The question here is which strain along [1-100] under uniaxial stress gives SnC (P6_3mc) a mean nearest-neighbour distance of 2.185 Å, within 0.001 Å. It is answered by a series of PBEsol calculations in VASP. Calculations are available only at the settings -3, -1.5, 0, +1.5 and +3 %.

A first calculation at 0 % gives a value of 2.177 Å. It is established that stretching a crystal usually moves its atoms apart. Since the value so far is too low, the search moved to +1.5 %, where the calculation gave 2.182 Å. A straight line fitted to the previous two runs crosses the target at about +2.4 %. The next calculation uses the closest available setting, +3 %, and yields 2.185 Å. This is close enough to the target of 2.185 Å, and the search stops.

Each run mentioned above appears in the table below, listed in the order of its calculation.

| strain (%) | mean nearest-neighbour distance (Å) |
|---|---|
| 0 | 2.177 |
| 1.5 | 2.182 |
| 3 | 2.185 |